This entry records a search among 15 antimony-doped crystals for one with a maximum gap near the Fermi level of 1.181 eV, to within 0.100 eV. Candidates are calculated one after another using r2SCAN in the unnamed code.

The distance to the site's neighbours of each candidate is known from earlier calculations and is listed below.

| candidate | crystal structure | defect | mean distance to neighbours (Å) |
|---|---|---|---|
| SiO2 | C2 | Sb-doped, cell of 24 atoms | 1.972 |
| Ge3Sn3N8 | Pm | Sb-doped, cell of 28 atoms | 2.023 |
| GeSn3O8 | C2/m | Sb-doped, cell of 48 atoms | 2.011 |
| Sn3Pb3Se5S | P3m1 | Sb-doped, cell of 48 atoms | 2.909 |
| Si | Cmcm | Sb-doped, cell of 36 atoms | 2.576 |
| Ba2ZrSnO6 | Fm-3m | Sb-doped, cell of 40 atoms | 2.113 |
| MgBe4Se4S | Imm2 | Sb-doped, cell of 50 atoms | 2.560 |
| La3SO3 | R-3 | Sb-doped, cell of 28 atoms | 3.174 |
| ZrTiPb2O6 | P4mm | Sb-doped, cell of 40 atoms | 1.925 |
| Ba3SiO5 | I4/mcm | Sb-doped, cell of 36 atoms | 1.950 |
| SrCu2SiS4 | I-42m | Sb-doped, cell of 32 atoms | 2.488 |
| Ga2TeS2 | I4_1md | Sb-doped, cell of 40 atoms | 2.626 |
| HfZn2SnO6 | R3 | Sb-doped, cell of 40 atoms | 2.110 |
| Mg2PN3 | Cmc2_1 | Sb-doped, cell of 72 atoms | 1.942 |
| Si3Ge4Sn | P-43m | Sb-doped, cell of 32 atoms | 2.619 |

Earlier results for antimony-doped crystals show that those with a larger distance to the site's neighbours mostly have a smaller maximum gap near the Fermi level. This trend guides the choice of candidates here.

1. The search began with Sb-doped ZrTiPb2O6. Its maximum gap near the Fermi level came out as 2.364 eV.
2. The value lies above the target. The next calculation was for Sb-doped SrCu2SiS4, which has a larger distance to the site's neighbours (2.488 Å), and the result was 1.209 eV.

The result matches the target of 1.181 eV, so this is the crystal that was looked for. The search took two runs.